The aim is to find, among 12 crystals of space group F-43m, a crystal with a Fermi velocity of 3.1 ×10⁵ m/s, accepted within 0.3 ×10⁵ m/s. Each candidate is calculated separately with PBE, using GPAW. The crystal structures used here were relaxed beforehand with PBEsol. For all candidates, the mean atomic mass is available before the search begins. The values are as follows.

| candidate | mean atomic mass (u) |
|---|---|
| LuAlNiRe | 112 |
| MnAlFeAu | 84 |
| NiAg2Sn | 98 |
| TiInAgPd | 94 |
| MnAlFeCo | 49 |
| TiGaAgPd | 83 |
| LiTlCuAu | 118 |
| AlNiRu2 | 72 |
| FeCoNi2 | 58 |
| LuZnInNi | 103 |
| TiAlAgPd | 72 |
| Li2GaIr | 69 |

Earlier results for crystals of space group F-43m show that those with a higher mean atomic mass mostly have a higher Fermi velocity. The next candidate is chosen with this in mind. The first calculation is for LuZnInNi. Its Fermi velocity comes out as 5.1 ×10⁵ m/s. The last result exceeds the target, so TiInAgPd is calculated next, with a lower mean atomic mass of 94 u. It gives 3.1 ×10⁵ m/s. With this result inside the tolerance, the crystal is identified, and the workflow stops after two runs.